### Finding the strain along [110] under uniaxial stress that gives LuGa5Co (P4/mmm) a wanted transverse strain

We look for the strain along [110] under uniaxial stress that brings the transverse strain of LuGa5Co (P4/mmm) to -0.464 %, allowing a deviation of 0.040 %. The runs are r2SCAN calculations carried out in VASP. Here the available settings are -1.6, -0.8, +0.8 and +1.6 %, and results exist for no others.

The search opens with a run at -1.6 %, which gives 0.427 %. As the value we have is too high, we use the fact that a crystal that is stretched in one direction usually shrinks across it to decide where to go next. This points to +0.8 %, for which the calculation gives -0.209 %.

A straight line through the last two runs reaches the target at about +1.76 %. The nearest available setting is +1.6 %, which gives -0.446 %. With this result inside the tolerance, the search is finished.